## Reaching a target mean nearest-neighbour distance in GaIn3As3P (Pmm2) by varying the strain along [100] under uniaxial stress

Goal: a mean nearest-neighbour distance of 2.5864 Å for GaIn3As3P (Pmm2), within 0.0005 Å, by choosing the strain along [100] under uniaxial stress. Method: PET-OMat-S, run in UPET 0.3.1. Only the settings -1.5, -0.75, 0, +0.75 and +1.5 % are open to us.

First run: at 0 %, the result is 2.5850 Å.

So far the value is too low. We know that stretching a crystal usually moves its atoms apart. The search therefore moves to +0.75 %. The result is 2.5875 Å. Consider the neighbours 0 % and +0.75 %. One result lies below 2.5864 Å, the other above. Both lie outside the tolerance. The closer of the two is +0.75 %, at 2.5875 Å. Drawing a straight line between them gives about +0.42 % for the target.